Finding the strain along [0001] under uniaxial stress at which Mg2SiSnO6 (R3) reaches a set mean nearest-neighbour distance

This search finds the strain along [0001] under uniaxial stress that gives Mg2SiSnO6 (R3) a mean nearest-neighbour distance of 1.900 Å, within 0.001 Å. Each run is a PBE calculation in VASP 6.6.1. No setting other than 0, +1.2, +2.4 and +3.6 % can be run.

A first calculation at +2.4 % returns 1.904 Å. It is known that stretching a crystal usually moves its atoms apart. The value so far is too high, so the search continues with 0 %, which yields 1.898 Å. Drawing a straight line through the last two points puts the target near +0.8 %. At +1.2 %, the nearest available setting, the value is 1.901 Å. This is within the tolerance, so the search ends.

The table gives every run from this text, in order of execution.

| strain (%) | mean nearest-neighbour distance (Å) |
|---|---|
| 2.4 | 1.904 |
| 0 | 1.898 |
| 1.2 | 1.901 |